Which of 14 crystals that contain copper has an effective hole mass of 1.51 mₑ, within 0.05 mₑ? To find out, the effective hole mass is calculated with r2SCAN in VASP for one candidate at a time.

For each candidate, the minimum direct gap is already known from earlier calculations, and we list it below.

| candidate | structure | minimum direct gap (eV) |
|---|---|---|
| CsCu2I3 | Cmcm | 2.63 |
| CuSiAsS | R3m | 0.63 |
| VCu3SeS3 | R3m | 1.48 |
| Cu3AgCl4 | P-43m | 0.79 |
| K2CuSb | Cmcm | 1.50 |
| CuAgHgSiS4 | I-4 | 0.61 |
| HfCd2Cu4SnS8 | Amm2 | 0.73 |
| Cu3AgO2 | Cmce | 0.70 |
| LaCuSeO | P4/nmm | 1.87 |
| NbCu3Se2S2 | Cmm2 | 2.08 |
| MgCu2GeSe4 | I-4 | 0.52 |
| GaCuSeS | Pmm2 | 0.53 |
| Sc4Cu2AsPSe4 | C222 | 0.71 |
| SrCu2S2 | I4/mmm | 1.43 |

Earlier results for crystals that contain copper show that those with a larger minimum direct gap mostly have a larger effective hole mass. We use this to guide the choice among the candidates.

Starting with GaCuSeS, we obtain an effective hole mass of 0.28 mₑ. Too low. Following the rule of thumb, we move to a larger minimum direct gap and calculate CsCu2I3 (2.63 eV), which gives 1.55 mₑ. This crystal therefore meets the target of 1.51 mₑ within the tolerance, and the search ends after two runs.